The goal is a lattice parameter c of 6.0805 Å for Co3PdPt2O6 (C2/m), within 0.0030 Å. We look for the pressure that gives it. The runs use PBEsol in CP2K. Nothing between the listed points is computed. The available settings are 0, 4, 8 and 16 GPa.

The search begins at 0 GPa, which gives 6.1458 Å. The value came out too high. What we know is that pressure usually shortens the lattice parameters. So 8 GPa is the sensible next step. It gives 6.1100 Å. A linear estimate from the last two points puts the target near 14.6 GPa. We run at 16 GPa, the closest available setting. That gives 6.0786 Å. That is close enough to the target. The search took three runs.

Below is the full list of runs. Each row is one run, in the order it was made.

```
pressure (GPa)   c (Å)
0               6.1458
8               6.1100
16              6.0786
```